This report tracks a search: we vary the biaxial strain in the (001) plane for PdSeS (Pca2_1) until its volume per atom reaches 20.31 Å³ within 0.01 Å³, calculating with rev-vdW-DF2 in VASP. We restrict the search to -2, -1, 0, +1 and +2 %, since the setup allows runs at these settings only.

We begin with a run at 0 %, which gives 20.19 Å³. Since the value is too low and one point gives no direction, we make a second run at -2 %. It yields 20.34 Å³. With the target bracketed by -2 % and 0 %, we choose -1 % next and obtain 20.31 Å³. The value is close enough to 20.31 Å³, so no further runs follow.